At which strain along a shortest lattice vector under uniaxial stress does the minimum direct gap of MoTeS (single layer) reach 1.49 eV, within 0.01 eV? We answer this with PBEsol calculations in SIESTA. No setting other than -2, -1, 0, +1 and +2 % can be sampled.

A first calculation at +2 % returns 1.42 eV. The first run used a setting at one end of the available range and gave a value below the target, so only settings on one side remain. The next run, at +1 %, gives 1.46 eV. The last two results, joined by a straight line, meet the target at roughly +0.2 %. At 0 %, the nearest setting, the calculation yields 1.49 eV. This value falls inside the tolerance, which concludes the search.